Which pressure puts the minimum direct gap of CsPbI3 (cubic perovskite) at 1.10 eV, allowing 0.02 eV either way? Runs with PBEsol in VASP provide the answer. The calculations could be run only at 0, 0.5, 1 and 2 GPa.

We start at 0 GPa. The result is 1.20 eV. Starting at one end of the range gave a value above the target. The search can now only go in one direction. It continues with 1 GPa. The result there is 1.02 eV. By a linear estimate, the target lies near 0.56 GPa. The next run uses the closest setting, 0.5 GPa. It returns 1.11 eV. That counts as a match for 1.10 eV. The search stops after three runs.